Using PBEsol in Quantum ESPRESSO, we went through 12 crystals with the zinc-blende structure one candidate at a time, looking for one with a heat capacity at 300 K of 22.6 J/(K·mol of atoms), within 0.3 J/(K·mol of atoms).

The mean nearest-neighbour distance of each candidate is known from earlier calculations and is listed below.

```
candidate  mean nearest-neighbour distance (Å)
BSb                                       2.26
MgO                                       1.98
LiI                                       2.74
SiC                                       1.89
GaP                                       2.35
GePb                                      2.74
BeS                                       2.10
HgS                                       2.54
ZnTe                                      2.63
SnC                                       2.18
InN                                       2.16
GaN                                       1.95
```

We are guided by earlier results for crystals with the zinc-blende structure, in which a larger mean nearest-neighbour distance mostly came with a higher heat capacity at 300 K.

1. We begin with BeS, whose heat capacity at 300 K comes out at 18.1 J/(K·mol of atoms).
2. Being below the target, this calls for a candidate with a larger mean nearest-neighbour distance. HgS, at 2.54 Å, gives 23.5 J/(K·mol of atoms).
3. The value lies above the target, so we move to GaP, whose smaller mean nearest-neighbour distance of 2.35 Å should help. It gives 21.9 J/(K·mol of atoms).

Our results, together with the rule that guided the search, narrow the mean nearest-neighbour distance of the wanted crystal to a window from 2.35 Å to 2.54 Å. No untried candidate lies in that window, so the search ends here after three runs. The closest result was 21.9 J/(K·mol of atoms) for GaP.